# A chosen transverse speed of sound sought among crystals of space group I4_1md

Calculations with SevenNet-l3i5 in SevenNet 0.13.0, one candidate at a time, look for a transverse speed of sound of 4.22 km/s within 0.10 km/s among 10 crystals of space group I4_1md.

Each candidate's mean nearest-neighbour distance is already known from earlier calculations:

```
candidate,mean nearest-neighbour distance (Å)
LaAlGe,2.756
TiSiO4,1.803
CrFeB2,1.956
TiVO4,1.925
TaAs,2.628
SiCO4,1.421
TiMoN,2.072
NbAs,2.640
NbP,2.545
HfVO4,1.956
```

For crystals of space group I4_1md, earlier results link a larger mean nearest-neighbour distance mostly to a lower transverse speed of sound. The choice of candidates follows this.

For TaAs, the first candidate, transverse speed of sound is 2.45 km/s.

Since the result falls short, the next pick has a smaller mean nearest-neighbour distance: TiVO4 at 1.925 Å, yielding 4.61 km/s.

By a straight line through the last two results, the target lies near a mean nearest-neighbour distance of 2.052 Å. TiMoN, at 2.072 Å, comes nearest and gives 3.54 km/s.

Since the target is undershot, the next candidate is CrFeB2, whose mean nearest-neighbour distance is smaller at 1.956 Å, and it returns 4.25 km/s.

Close enough to 4.22 km/s, so this is the crystal sought.